# Finding the biaxial strain in the (001) plane at which NaLiCl2 (P4/mmm) reaches a target band gap

Using r2SCAN in Quantum ESPRESSO, we search for the biaxial strain in the (001) plane at which the band gap of NaLiCl2 (P4/mmm) equals 6.342 eV within 0.010 eV. The atomic positions and cell shapes were relaxed with PBE first. The settings you can choose from are -4.5, -3, -1.5 and 0 %, and nothing in between can be run.

Starting at 0 %, we obtain 6.178 eV.
With -1.5 %, the next run gives 6.261 eV. This is the only direction left, because the first run used the last setting at one end of the range and its value was too low.
Fitting a straight line through the last two runs gives about -3.0 % for the target. The next run is therefore at -3 %, the nearest available setting, and gives 6.345 eV.
The run at -3 % gives 6.345 eV and so meets the target. We needed three runs to get here.